**Screening crystals that contain copper for a target maximum zone-centre phonon frequency without LO shift**

This brief searches 14 crystals that contain copper for a maximum zone-centre phonon frequency without LO shift of 626.34 cm⁻¹ within 30.00 cm⁻¹. Candidates are calculated one by one with SevenNet-0+D3(BJ) in SevenNet.

The table gives the known mean atomic mass for every candidate.

```json
[
  {"candidate": "Cu2O", "structure": "Pn-3m", "mean atomic mass (u)": 47.70},
  {"candidate": "Li2CuO2", "structure": "Immm", "mean atomic mass (u)": 21.88},
  {"candidate": "Cu2WP2Cl2", "structure": "Fmm2", "mean atomic mass (u)": 63.40},
  {"candidate": "GaInCu2O4", "structure": "Pmma", "mean atomic mass (u)": 46.95},
  {"candidate": "AlInCu2O4", "structure": "P2/m", "mean atomic mass (u)": 41.61},
  {"candidate": "Nb4Cu2O11", "structure": "C2/m", "mean atomic mass (u)": 39.69},
  {"candidate": "V4Cu2O11", "structure": "C2/m", "mean atomic mass (u)": 29.81},
  {"candidate": "AlGaCu2O4", "structure": "C2/m", "mean atomic mass (u)": 35.97},
  {"candidate": "CuSiH12N2O6", "structure": "P-1", "mean atomic mass (u)": 10.35},
  {"candidate": "AlInCu2O4", "structure": "Imm2", "mean atomic mass (u)": 41.61},
  {"candidate": "ScAl2Cu3O6", "structure": "C2/m", "mean atomic mass (u)": 32.13},
  {"candidate": "CdCu2SiTe4", "structure": "I-42m", "mean atomic mass (u)": 97.25},
  {"candidate": "Cs2Cu2Br3Cl3", "structure": "Cm", "mean atomic mass (u)": 73.90},
  {"candidate": "BaSrCuO3", "structure": "Imm2", "mean atomic mass (u)": 56.08}
]
```

For crystals that contain copper, earlier data link a higher mean atomic mass to a lower maximum zone-centre phonon frequency without LO shift in most cases, and this steers the selection.

A first calculation, for AlInCu2O4 (P2/m), gives 686.63 cm⁻¹. Above target. Next is GaInCu2O4, whose mean atomic mass is higher, at 46.95 u. It returns 727.77 cm⁻¹. The rule of thumb fails for GaInCu2O4, whose result lies further from the target. The mean atomic mass is not the only factor. The search goes on. As the value is above the target, BaSrCuO3 is chosen next for its higher mean atomic mass of 56.08 u. It yields 482.04 cm⁻¹. The straight line through the two latest results meets the target at a mean atomic mass near 50.72 u. The next candidate, Cu2O (47.70 u), returns 614.85 cm⁻¹. The search ends with this crystal, which meets the target after four runs.